Goal: find the biaxial strain in the (110) plane at which the density of SiC (zinc blende) reaches 3.147 g/cm³, within 0.010 g/cm³. Calculations with PBEsol in Quantum ESPRESSO 7.5 answer this. Calculations are available at 0, +1.5, +3 and +4.5 % and at no other settings.

The first run, at 0 %, gives 3.222 g/cm³. Current result too high, and stretching a crystal usually lowers its density, so the search moves to +1.5 %. Result: 3.141 g/cm³. The search ends with this run, as the result lies within the tolerance. An interpolation between runs puts exactly 3.147 g/cm³ at about +1.39 %.